Question: at which pressure does Y3Ni13B2 (P6/mmm) reach a volume per atom of 12.23 Å³, to within 0.02 Å³? The answer comes from PBEsol calculations run in VASP. Keep in mind that results exist only at 0, 1.5, 3 and 4.5 GPa.

Starting at 0 GPa, we get 12.33 Å³. The value so far is too high. Since pressure lowers the volume per atom, the next setting to try is 3 GPa, which gives 12.12 Å³.

From the last two runs, a linear estimate gives roughly 1.4 GPa. The next run is at 1.5 GPa, the nearest available, and gives 12.22 Å³. It is within the tolerance, so the search is done after three runs.